Setting the density of ZnS (wurtzite) by adjusting the pressure

At what pressure does ZnS (wurtzite) reach a density of 4.7 g/cm³, to within 0.1 g/cm³? Calculations with PET-OMAD-S in UPET answer this. We can run calculations at 0, 2.5, 5 and 10 GPa and at no other settings.

A first calculation at 5 GPa yields 4.5 g/cm³. So far the result is too low, and we know that pressure raises the density. That points to 10 GPa as the next setting. It gives 4.7 g/cm³. That is within the tolerance, and the search is complete.